For Al3GaO6 (Cm), the biaxial strain in the (001) plane is sought at which the mean nearest-neighbour distance equals 1.8019 Å within 0.0007 Å. All runs use PBEsol in VASP. Calculations are available only at the following settings: -1.5, -0.75, 0, +0.75 and +1.5 %.

Starting at -1.5 % yields 1.7934 Å. It is known that stretching a crystal usually moves its atoms apart. With the current value too low, the next run uses -0.75 % and yields 1.7978 Å. The last two runs, joined by a straight line, point to roughly -0.05 %. 0 % is the closest setting available and yields 1.8015 Å. With that, the result lies within the tolerance, and the search stops after three runs.

All runs are collected in the following table, in the order carried out.

| strain (%) | mean nearest-neighbour distance (Å) |
|---|---|
| -1.5 | 1.7934 |
| -0.75 | 1.7978 |
| 0 | 1.8015 |